**Screening crystals of the CsCl type for a given maximum zone-centre phonon frequency without LO shift**

Target: a maximum zone-centre phonon frequency without LO shift of 207.90 cm⁻¹, within 7.00 cm⁻¹, among 9 crystals of the CsCl type. Candidates are computed one by one using optB86b-vdW in VASP. The known mean atomic mass of each candidate:

| candidate | mean atomic mass (u) |
|---|---|
| ZrZn | 78.3 |
| ZnAu | 131.2 |
| LiZn | 36.2 |
| AlCo | 43.0 |
| ZnAg | 86.6 |
| YRh | 95.9 |
| ZnCu | 64.5 |
| AlRu | 64.0 |
| MgAg | 66.1 |

Earlier results for crystals of the CsCl type show that those with a higher mean atomic mass mostly have a lower maximum zone-centre phonon frequency without LO shift, which guides the choice.

Starting with ZrZn, the maximum zone-centre phonon frequency without LO shift comes out as 176.86 cm⁻¹. Too low. Next is MgAg, with the lower mean atomic mass of 66.1 u, giving 204.62 cm⁻¹. The result is within tolerance, so this is the crystal sought, and the search ends after two runs.